My question here is which of 14 crystals that contain sulfur reaches a density of 5.39 g/cm³, with a tolerance of 0.10 g/cm³. I answered it by calculating candidates one after another with PBE+D3(BJ) in GPAW. The following table shows the mean atomic mass for each candidate, known in advance.

| candidate | structure | mean atomic mass (u) |
|---|---|---|
| Nb3WS8 | P-6m2 | 60 |
| Ga4TeSeS2 | P3m1 | 69 |
| Sb2Te2S | R3m | 106 |
| Sn2TeSe2S | P3m1 | 93 |
| WMoSe3S | Cm | 91 |
| VRe3Se3S5 | P3m1 | 84 |
| Al2S3 | P-3m1 | 30 |
| Hf4Se3S5 | P3m1 | 93 |
| Nb2NiS5 | Cmcm | 51 |
| TiW3Se2S6 | P3m1 | 79 |
| PtSeS | P-3m1 | 102 |
| PtW2S6 | P3m1 | 84 |
| Zn2SeS | R-3m | 60 |
| Nb2WMoS8 | Cm | 60 |

To choose among the candidates, I rely on a trend seen in earlier results for crystals that contain sulfur: where the mean atomic mass is higher, the density is mostly higher as well.

The search starts with PtSeS. Its density is 9.18 g/cm³. The result is above the target. Moving to a lower mean atomic mass, I took Nb2NiS5, at 51 u, which gives 4.49 g/cm³. This is too low, so I turned to a crystal with a higher mean atomic mass: Nb3WS8, whose mean atomic mass is 60 u. It gives 5.42 g/cm³. That matches the target of 5.39 g/cm³, and the search among the crystals is complete.